### Reaching a target minimum direct gap for SrCaTi2O6 (P4mm) by adjusting the biaxial strain in the (001) plane

Here is our question. At which biaxial strain in the (001) plane does the minimum direct gap of SrCaTi2O6 (P4mm) reach 2.55 eV, within 0.02 eV? We answer it with PBE calculations in Quantum ESPRESSO. Keep in mind that only a few settings are available. They are -3, -1.5, 0, +1.5 and +3 %.

Our starting point is 0 %. There the calculation gives 2.48 eV. The value falls short of the target. To learn which way to go, we need another point. At −1.5 % we obtain 2.55 eV. That is what we wanted. The target of 2.55 eV is reached within the tolerance, and the search ends after two runs.